The task is to determine the strain along [010] under uniaxial stress that brings the volume per atom of AlIn5Sb6 (Cm) to 35.52 Å³, allowing a deviation of 0.01 Å³. Each run is a PET-OMat-S calculation in UPET 0.3.1. Consider only -0.75, 0, +0.75 and +1.5 %, since runs at any other setting are not possible here.

Start with 0 %. The result is 35.44 Å³. The current result is too low. It is known that stretching a crystal usually gives it more volume. The search therefore moves to +1.5 %, which gives 35.62 Å³. Drawing a straight line through the last two results puts the target near +0.67 %. The closest setting available is +0.75 %. It gives 35.52 Å³. The value is accepted. In total, three runs were made.